At which thickness of a film with (10-10) faces does Ni2Cu7 (P-31m) reach a mean nearest-neighbour distance of 2.39 Å, to within 0.01 Å? This is settled by r2SCAN calculations run in the unnamed code. Runs can be done at 3.7, 7.5, 11.2 and 15 Å only.

Starting point 11.2 Å yields 2.44 Å.

Above target so far. To find out which way to go, the next run is at 3.7 Å and gives 2.39 Å.

Close enough to 2.39 Å. Done after two runs.